The search covers 12 crystals of two elements, with a band gap of 4.7 eV, within 0.1 eV, as the aim. One candidate at a time is calculated with G0W0@PBE in VASP. All structures used here had previously been relaxed with rVV10.

The candidates and their known mean atomic mass are these:

| candidate | structure | mean atomic mass (u) |
|---|---|---|
| WTe2 | P6_3/mmc | 146.3 |
| AlN | zinc blende | 20.5 |
| BN | Fmm2 | 12.4 |
| BP | zinc blende | 20.9 |
| GeSe | Pnma | 75.8 |
| PbCl2 | P6_3mc | 92.7 |
| GeSe | R3m | 75.8 |
| MoO3 | P2_1/m | 36.0 |
| MoSe2 | P6_3/mmc | 84.6 |
| WO2 | P6_3/mmc | 71.9 |
| GaN | zinc blende | 41.9 |
| SnO | Pmn2_1 | 67.4 |

Among crystals of two elements, a higher mean atomic mass has mostly come with a smaller band gap in earlier results, which guides the selection.

1. The first candidate is WTe2, with a band gap of 1.1 eV.
2. This result is too low, so a crystal with a lower mean atomic mass is taken next: SnO, with a mean atomic mass of 67.4 u. It gives 2.2 eV.
3. Since the result is too low, BN is taken next, with its lower mean atomic mass of 12.4 u. It gives 5.0 eV.
4. A straight line through the last two results puts the target at a mean atomic mass of about 18.3 u. Of the crystals left, AlN comes nearest, at 20.5 u, and gives 4.7 eV.

This is the crystal in question, and no further candidates need be examined.